We want a crystal among 12 crystals of space group R3m whose volume per atom is 11.8 Å³ to within 0.8 Å³. Each candidate is calculated separately with PBEsol in SIESTA 5.4.2.

The candidates and their known mean atomic masses:

| candidate | mean atomic mass (u) |
|---|---|
| AuSbS2 | 95.71 |
| Ga2In2AsP3 | 67.12 |
| GaInSbN | 80.08 |
| Y2Ni3PCl | 60.05 |
| ScZnGaO4 | 34.87 |
| Mg3Cd2Se2S3 | 55.19 |
| ZrSiC2 | 35.83 |
| NbMoSiC | 57.24 |
| Ga4InSb3N2 | 78.70 |
| MnCdTe2 | 105.64 |
| MgCdTe2 | 97.98 |
| Ta2Si3C5 | 50.62 |

Earlier calculations on crystals of space group R3m show mean atomic masses and volumes per atom rising mostly together: a higher mean atomic mass tends to come with a larger volume per atom. The search relies on this.

For GaInSbN, the first candidate, the calculated volume per atom is 21.8 Å³. The result lies above the target. A crystal with a lower mean atomic mass comes next, Ta2Si3C5 (50.62 u), and gives 11.9 Å³. That matches the target of 11.8 Å³, and the search among the crystals stops here.